At which biaxial strain in the (100) plane does the volume per atom of Al4CuRu (Cmmm) come to 14.24 Å³, within 0.01 Å³? The search answers this with optB88-vdW calculations in CP2K. Calculations are available only at -1.5, -1, -0.5 and 0 %.

A first calculation at 0 % yields 14.39 Å³. A result that is too high calls for a change of setting. The change is chosen because stretching a crystal usually gives it more volume. −1 % is taken next. It yields 14.24 Å³. This value is close enough to the target. The search is complete.